Among 10 crystals that contain germanium, we want one whose band gap is 0.78 eV, within 0.04 eV. The band gap comes from PBE calculations in CP2K 2026.2, one crystal at a time. Below is the mean atomic mass of each candidate. These values are already known.

| candidate | structure | mean atomic mass (u) |
|---|---|---|
| ZrHfTi2Si2Ge2 | Pm | 71 |
| InRe6GeC2 | P4/mmm | 133 |
| WGeO4 | P2/c | 53 |
| Ge5Te4S | Cm | 91 |
| Ge3SnO8 | Cmmm | 39 |
| ZrSi5Ge6 | C2 | 56 |
| GeSnPb4 | P3m1 | 170 |
| Ir8Si7Ge | R3 | 113 |
| ZrGe3O8 | P2/m | 36 |
| ZrTi3Si4Ge4 | C2 | 53 |

We use a trend from earlier results. In crystals that contain germanium, a higher mean atomic mass usually comes with a smaller band gap. We start with ZrTi3Si4Ge4. Its band gap comes out as 0.00 eV. The result is too low, so we go to a lower mean atomic mass. The next candidate is ZrGe3O8 (mean atomic mass 36 u). We get 0.99 eV. From the last two points, a straight line suggests a mean atomic mass near 40 u. We take Ge3SnO8, which has 39 u. The result is 0.79 eV. This value is close enough to 0.78 eV. We have found our crystal.